Searching crystals that contain yttrium for a wanted Debye temperature

To find which of 10 crystals that contain yttrium has a Debye temperature of 205.78 K within 9.00 K, we run PET-MAD-S 1.6 calculations in UPET 0.3.1, one candidate at a time. From earlier calculations, we have the following values of mean nearest-neighbour distance for the candidates.

```
candidate     structure  mean nearest-neighbour distance (Å)
Y3ScGaInN6           Cm                                 2.24
Y2ClF               R3m                                 2.57
YSc2F9             Cmmm                                 2.03
YAlN2              P3m1                                 1.98
Na3YF6           P2_1/c                                 2.19
YPt2        cubic Laves                                 2.86
YIn5N6             P31m                                 2.17
YIn4N5             R-3m                                 2.34
YN            rock salt                                 2.45
YAg                Cmcm                                 3.03
```

For crystals that contain yttrium, a larger mean nearest-neighbour distance has mostly gone along with a lower Debye temperature in earlier results. That trend guides which candidate to try.

Our first calculation, for YSc2F9, yields 466.58 K.

That is too high, so we turn to a crystal with a larger mean nearest-neighbour distance: Y2ClF, whose mean nearest-neighbour distance is 2.57 Å. It gives 293.98 K.

The last two results, joined by a straight line, suggest a mean nearest-neighbour distance of about 2.85 Å. The closest remaining match is YPt2, with 2.86 Å, giving 279.85 K.

The last result is too high, which points to a crystal with a larger mean nearest-neighbour distance. For YAg, with 3.03 Å, we get 202.41 K.

This is the crystal we were looking for, so the search stops here.